Calculations with LDA in CP2K, one candidate at a time, are used to find which of 14 crystals that contain tin has a mean nearest-neighbour distance of 2.2223 Å, within 0.0300 Å. To guide the search, we use the mean atomic mass of each candidate, which is already available:

| candidate | structure | mean atomic mass (u) |
|---|---|---|
| SnO | P4/nmm | 67.4 |
| GeSnAs2 | R3m | 85.3 |
| ZrSnSe3S | Cm | 79.8 |
| GeSnTe4 | Cmc2_1 | 117.0 |
| Sn2C | P3m1 | 83.1 |
| ZnCd2SnO4 | Pmm2 | 59.1 |
| ZnCdSn2O4 | Imm2 | 59.9 |
| MgSnS2 | P-6m2 | 51.8 |
| CdCu2SnTe4 | Aem2 | 108.6 |
| ZnCdSn4O10 | Amm2 | 50.8 |
| ZnSnTeSe | P4/mmm | 97.7 |
| ZnSnO2 | P2_1/m | 54.0 |
| Ti2Sn2SeS7 | P3m1 | 53.0 |
| Si8SnC | R3m | 35.5 |

Earlier calculations on crystals that contain tin show that the mean nearest-neighbour distance mostly increases with the mean atomic mass. This rule, which we apply only to crystals that contain tin, guides the choice. Starting with Ti2Sn2SeS7, we find a mean nearest-neighbour distance of 2.4782 Å. We are above the target, so we move to Si8SnC, with a lower mean atomic mass of 35.5 u. Its result is 2.2214 Å. This crystal meets the requirement, and we stop here after two runs.